Identification of a crystal with the required minimum direct gap among crystals of four elements

Among 9 crystals of four elements, one with a minimum direct gap of 3.34 eV within 0.10 eV is searched for. Each candidate is calculated in turn with HSE06 using VASP 6.6.1. The calculations were based on structures previously relaxed with PBEsol.

The following table gives the mean atomic mass of each candidate, known in advance.

```
candidate	mean atomic mass (u)
ZnPb2SeS2 (I-4m2)	104
In2BSbAs2 (Imm2)	85
ZrHfTi2Se8 (P422)	83
ZnAl6SiN8 (Pm)	23
Sc2Al2GaN5 (Imm2)	28
Sc5AlIn2N8 (P2)	37
Al4Ga2As5P (P3m1)	54
CsZn4AsN2 (P4/mmm)	62
Al2GaSbAs2 (P3m1)	66
```

Earlier results for crystals of four elements show that those with a higher mean atomic mass mostly have a smaller minimum direct gap. This is used to guide the choice of candidates.

A minimum direct gap of 0.69 eV is obtained for Al2GaSbAs2, the first candidate.

The result is too low. ZnAl6SiN8, whose mean atomic mass is lower at 23 u, follows and gives 4.20 eV.

From a straight line through the two latest results, a mean atomic mass of about 34 u is expected. Of the remaining crystals, Sc5AlIn2N8 (37 u) is nearest, giving 2.53 eV.

The linear estimate based on the last two results is a mean atomic mass of 30 u. Sc2Al2GaN5, with 28 u, is the closest candidate left, and 3.68 eV is obtained.

For the target of 3.34 eV, the search was concluded without a result. It is inferred from the computed values and the search rule that a mean atomic mass between 28 u and 37 u would be needed. No untried candidate is found in that window. The closest computed value, 3.68 eV, belongs to Sc2Al2GaN5.